Aim: find the pressure at which the lattice parameter c of Al2PBr (R-3m) reaches 20.07 Å, within 0.01 Å. Calculations with PBE in VASP answer this. The available settings are 0, 0.5, 1, 1.5 and 2 GPa. No other setting can be run.

The search starts at 1.5 GPa. The result is 19.86 Å. The value so far is too low. Since pressure usually shortens the lattice parameters, the next setting is 1 GPa. It gives 19.93 Å. A straight line through the last two runs reaches the target at about 0.00 GPa. The nearest available setting is 0 GPa. It gives 20.07 Å. This matches 20.07 Å within the tolerance. The search stops after three runs.